# Crystals of space group P3m1 that contain sulfur: looking for a suitable lattice parameter a

The question was which of 10 crystals of space group P3m1 that contain sulfur has a lattice parameter a of 3.966 Å, to within 0.010 Å. I calculated the lattice parameter a for one candidate at a time with CHGNet 0.3.0 in the chgnet package.

The mean atomic mass of every candidate is already known and is listed below.

| candidate | mean atomic mass (u) |
|---|---|
| ZnCdHgS3 | 79.1 |
| ZnCd5S6 | 68.3 |
| MgZnSeS | 50.2 |
| CdSnS2 | 73.8 |
| FeCuSO | 41.9 |
| MgCdSeS | 61.9 |
| MgZn2CdS4 | 49.5 |
| CdPbS2 | 95.9 |
| ZnCdSeS | 72.2 |
| Cd2Hg2SeS3 | 100.1 |

Within crystals of space group P3m1 that contain sulfur, earlier results point to a larger lattice parameter a for those with a higher mean atomic mass in most cases, so I used that as a guide. The first candidate was MgCdSeS, with a lattice parameter a of 4.211 Å. Too high, so I moved to a crystal with a lower mean atomic mass, namely FeCuSO (41.9 u), which gave 3.504 Å. Going by a straight line through the last two results, the target should lie at a mean atomic mass near 55.0 u. I chose MgZnSeS (50.2 u), the closest of those not yet tried, and got 4.007 Å. A linear estimate from the last two points suggests a mean atomic mass of roughly 49.5 u. The closest remaining candidate is MgZn2CdS4 at 49.5 u, which gave 3.963 Å. This crystal fits the target, so no further candidates needed checking.